We look for the biaxial strain in the (0001) plane that gives MgSO (R3m) a density of 2.726 g/cm³, within 0.005 g/cm³. Each run is an r2SCAN+rVV10 calculation in VASP 6.6.1. Runs were possible at a fixed set of settings only. These were -0.8, 0, +0.8 and +1.6 %.

At -0.8 %, the calculation gives 2.830 g/cm³. The search tries 0 % next and gets 2.795 g/cm³. The reason for this choice is simple. The value was too high, and stretching a crystal usually lowers its density. Draw a straight line through the last two points. It reaches the target near +1.58 %. At +1.6 %, the nearest option, the result is 2.724 g/cm³. That is within the tolerance, and the search ends.